# The strain along [0001] under uniaxial stress required for a chosen volume per atom in SiC (P6_3mc)

The problem is to find the strain along [0001] under uniaxial stress at which the volume per atom of SiC (P6_3mc) reaches 10.49 Å³, within 0.01 Å³. Calculations with PBEsol in VASP are used to answer it. Only the settings -0.8, 0, +0.8 and +1.6 % may be used for runs. Intermediate values are not accessible.

A first calculation at 0 % gives a value of 10.35 Å³.
We know from physics that stretching a crystal usually gives it more volume. With the present value too low, the appropriate next setting is +1.6 %, and the calculation there gives 10.49 Å³.
This value is close enough to 10.49 Å³, and the search is complete after two runs.